Among 11 crystals of space group Pnma, a crystal with a minimum direct gap of 1.28 eV, within 0.20 eV, is sought. Each candidate is calculated in turn with HSE06 using VASP. The calculations used structures previously relaxed with PBE. Known values of mean atomic mass for all candidates are given below.

```
candidate,mean atomic mass (u)
ScGaO3,32.5
PbAs2S4,69.3
CsI3,128.4
VCdAgO4,47.9
Li2HIO,31.6
CuBiS2,84.2
AgTe,117.7
GeF2,36.9
GeAs2S4,50.1
Sc2Se3,65.4
SnAs2S4,56.7
```

As a guide, earlier data on crystals of space group Pnma show that the minimum direct gap is mostly smaller for those whose mean atomic mass is higher.

The calculation for GeF2, chosen first, gives a minimum direct gap of 5.38 eV. The result is too high. The next candidate, AgTe, has a higher mean atomic mass (117.7 u) and gives 0.81 eV. Since the value falls short of the target, a crystal with a lower mean atomic mass is chosen next. This is CuBiS2, at 84.2 u, which gives 1.40 eV. This matches the target within the tolerance, so this crystal is the one sought.